Finding a given transverse speed of sound among crystals of space group I-4m2 that contain sulfur

The aim is to identify, among 15 crystals of space group I-4m2 that contain sulfur, a crystal with a transverse speed of sound of 2.502 km/s within 0.080 km/s, calculating the transverse speed of sound of one candidate after another with PET-OMAD-S in UPET.

For each candidate the volume per atom is already known from earlier calculations, and these values are collected in the following table.

| candidate | volume per atom (Å³) |
|---|---|
| Hg5SeS4 | 26.0 |
| Zn8Te4Se3S | 24.7 |
| Mg2CdS3 | 23.2 |
| Zn2CdSe2S | 23.0 |
| Zn3Te2S | 24.9 |
| Hg5Se2S3 | 26.7 |
| Hg3Te2S | 31.3 |
| Be2CdS3 | 17.2 |
| Be5SeS4 | 14.7 |
| BeCd2Te2S | 26.7 |
| Ga2CuPS2 | 18.9 |
| Sc2GeS4 | 19.9 |
| CdHg2S3 | 25.1 |
| LiIn2BiS2 | 26.8 |
| Cd3Te2S | 30.8 |

Earlier results for crystals of space group I-4m2 that contain sulfur point to a tendency for the transverse speed of sound to be lower when the volume per atom is larger, and the search makes use of this.

Starting with Hg3Te2S, the calculation gives 1.246 km/s.

As the result is too low, the search moves to a smaller volume per atom and takes CdHg2S3 (25.1 Å³), which comes out at 1.497 km/s.

To bring the result up, a crystal with a smaller volume per atom is needed, and Sc2GeS4, with a volume per atom of 19.9 Å³, gives 3.441 km/s.

A linear estimate through the previous two points places the target at a volume per atom near 22.4 Å³. Of the untried candidates, Zn2CdSe2S with 23.0 Å³ lies closest and comes out at 2.154 km/s.

After four runs, the closest result remains that of Zn2CdSe2S, at 2.154 km/s. The search rule and the values obtained so far indicate that the wanted crystal has a volume per atom between 19.9 Å³ and 23.0 Å³, and as no untried candidate lies in that range, the search ends without a match.